This entry searches for the biaxial strain in the (001) plane at which the mean nearest-neighbour distance of NbCrO4 (I-4m2) is 1.9741 Å, allowing 0.0004 Å. PBEsol calculations in Quantum ESPRESSO 7.5 supply the values. For reference, the settings that can be run are 0, +1, +2 and +3 %. Values in between cannot be computed directly.

Starting at 0 %, the calculation gives 1.9750 Å. The starting point was the extreme setting, and the value it produced was too high. Because no setting lies further out, the remaining candidates are all on one side. Running +2 % gives 1.9691 Å. With the target between the runs at 0 % and +2 %, the next one is at +1 %, giving 1.9741 Å. With this result inside the tolerance, the search is complete after three runs.